Search among crystals of space group P-3m1 that contain silicon for a target transverse speed of sound

I looked among 10 crystals of space group P-3m1 that contain silicon for a transverse speed of sound of 2.7 km/s, within 0.1 km/s. The transverse speed of sound was calculated for one candidate after another, with PBEsol in the unnamed plane-wave code.

The following table shows, for every candidate, the mean nearest-neighbour distance known from earlier calculations.

| candidate | mean nearest-neighbour distance (Å) |
|---|---|
| Zr2SiN3 | 2.0915 |
| SiSn5 | 2.7114 |
| Pd3Si2 | 2.4702 |
| SiC5 | 1.5858 |
| Ir3Si2 | 2.4105 |
| LaSi2Ge2 | 2.5736 |
| Ru3Si2 | 2.4179 |
| Nb4Si2CN | 2.2974 |
| SiGe5 | 2.4245 |
| ZrSi2N3 | 1.9975 |

For crystals of space group P-3m1 that contain silicon, earlier results indicate that a larger mean nearest-neighbour distance mostly goes with a smaller value of transverse speed of sound, and I chose the candidates with this in mind.

My first calculation was for SiC5. The result is 9.4 km/s. Too high, so I looked for a larger mean nearest-neighbour distance and took Pd3Si2 (2.4702 Å). The result is 2.0 km/s. The linear estimate from the last two results is a mean nearest-neighbour distance of about 2.3865 Å. Among the remaining crystals, Ir3Si2 with 2.4105 Å is nearest, and its result is 2.7 km/s. This crystal meets the target of 2.7 km/s, and I ended the search here.